Problem: find the biaxial strain in the (001) plane at which the mean nearest-neighbour distance of Mg4ZrSnO8 (P2/m) reaches 2.0461 Å within 0.0010 Å. The mean nearest-neighbour distance is calculated with PBEsol in VASP 6.6.1. The set of permitted settings is restricted to 0, +1.5, +3 and +4.5 %.

The first run, at +4.5 %, gives 2.0580 Å.

Present result: too high. Relevant relation: stretching a crystal usually moves its atoms apart. Next setting: +1.5 %. Result at +1.5 %: 2.0465 Å. This meets the target: at +1.5 % the value is 2.0465 Å.